This search seeks the share of Se replaced by S for which MgSe (zinc blende) has a volume per atom of 22.53 Å³, with a tolerance of 0.20 Å³. Each run is a PBEsol calculation performed in VASP 6.6.1. Within this study, a crystal can be evaluated at 0, 25, 50 and 100 % only.

The first run, at 25 %, gives 25.19 Å³. The value is too high. Since one run alone does not indicate the direction, a further calculation is performed at 100 %. It yields 22.54 Å³. This agrees with the target of 22.53 Å³ within the tolerance, and the search ends after two runs.